Finding the biaxial strain in the (001) plane that gives BiVO4 (I4_1/amd) a chosen volume per atom

For BiVO4 (I4_1/amd), which biaxial strain in the (001) plane gives a volume per atom of 14.597 Å³? Within 0.050 Å³ is close enough. Calculations with PET-OMat-S in UPET will tell. Calculations can be run at -2.4, -1.2, 0, +1.2 and +2.4 %, and at no other setting.

We start at +2.4 %. The result is 15.368 Å³. So far the value is too high. Since stretching a crystal usually gives it more volume, the search moves to 0 %. The result is 14.856 Å³. A linear estimate from the last two points puts the target near −1.2 %. We run at −1.2 %, the closest setting on offer, and get 14.617 Å³. This meets the target of 14.597 Å³. We stop here.